Determination of the thickness of a film with (11-20) faces at which Ta2AsP (P-6m2) attains a specified work function

The question considered is which thickness of a film with (11-20) faces brings the work function of Ta2AsP (P-6m2) to 4.28 eV, with a tolerance of 0.01 eV. It is answered by PBEsol calculations in the unnamed plane-wave code. Calculations are available only at the following settings: 5, 6.6, 8.3 and 10 Å.

A first calculation at 5 Å gives 4.50 eV. A value that is too high at the outermost setting leaves only one direction open. This was the outcome of the first run, and the search continued with 6.6 Å, which gave 4.48 eV. The direction was correct, but the target was not yet reached. At 8.3 Å, the result is 4.34 eV. Moving further in the same direction, the next run is made at 10 Å. It gives 4.28 eV. This is within the tolerance, and the search ends here.